**Tc (hcp): pressure needed for a given lattice parameter c**

Looking for the pressure that gives Tc (hcp) a lattice parameter c of 4.3133 Å (within 0.0040 Å). Using PBE in Quantum ESPRESSO. Settings are limited to 0, 5, 10 and 20 GPa. Other values cannot be run.

Run 1, at 0 GPa, gives 4.3952 Å. Value too high at this point. Pressure usually shortens the lattice parameters, so we try 10 GPa next. The run gives 4.3509 Å.

By a straight line through the last two points, the target lies at about 18.5 GPa. The run at 20 GPa, the closest setting available, gives 4.3117 Å. This meets the target of 4.3133 Å. Done after three runs.